We search 13 crystals of space group Cmcm for one whose density equals 7.07 g/cm³ within 0.20 g/cm³. Each candidate requires a calculation with PW91, carried out in SIESTA. The mean atomic mass is already known for each candidate and is listed below.

```
candidate  mean atomic mass (u)
Li2Al                     13.62
SrSi6                     36.59
LiTaO3                    47.18
TaAgO3                    67.36
ZrNi                      74.96
KTaO3                     53.61
MgSn2O5                   42.71
SrLaFeO4                  49.48
ZrGe2                     78.83
BaSi6                     43.69
Li2Mg                     12.73
SrLaNiO4                  49.89
RbAuSe                   120.47
```

For crystals of space group Cmcm, earlier results indicate that a higher mean atomic mass mostly goes with a higher density, and the choice of candidates is guided by this. The first candidate is Li2Mg, and its density comes out as 1.03 g/cm³. This is too low, so a crystal with a higher mean atomic mass is chosen next: ZrGe2, with a mean atomic mass of 78.83 u. It gives 6.98 g/cm³. The result for ZrGe2, 6.98 g/cm³, is close enough to the target, and the search is complete.